At which strain along [100] under uniaxial stress does the volume per atom of AlB2PN2 (I-4m2) come to 9.30 Å³, within 0.01 Å³? Calculations with PET-MAD-S 1.6, run in UPET 0.3.1, are used to settle this. Runs are possible only at the following settings: -3.6, -2.4, -1.2 and 0 %.

The search begins at 0 %, where the calculation gives 9.38 Å³.

It is known that stretching a crystal usually gives it more volume. With the value so far too high, the workflow continues on the side this indicates and calculates -2.4 %, which yields 9.23 Å³.

Following a straight line through the previous two runs, the target should lie near -1.3 %. The nearest setting that can be used is -1.2 %, and it yields 9.30 Å³.

The result is within the tolerance, so the workflow accepts it and stops the search.